Transverse strain of InNi2Sb (Pmn2_1) as a function of strain along [010] under uniaxial stress

This section searches for the strain along [010] under uniaxial stress that gives InNi2Sb (Pmn2_1) a transverse strain of 1.04 %, with a tolerance of 0.09 %. All runs use PBE, as implemented in VASP. The available settings are limited to -1.5, -0.75, +0.75 and +1.5 %.

We start at +1.5 %, which gives −0.80 %. So far the value is too low. The next setting, +0.75 %, is chosen on the side indicated by the fact that a crystal that is stretched in one direction usually shrinks across it, and it gives −0.46 %. The value moved toward the target without reaching it. A run further on, at −1.5 %, gives 1.05 %. The result lies within the tolerance, so the search stops here.

The following table collects every run described above, ordered as they were carried out.

| strain (%) | transverse strain (%) |
|---|---|
| 1.5 | −0.80 |
| 0.75 | −0.46 |
| −1.5 | 1.05 |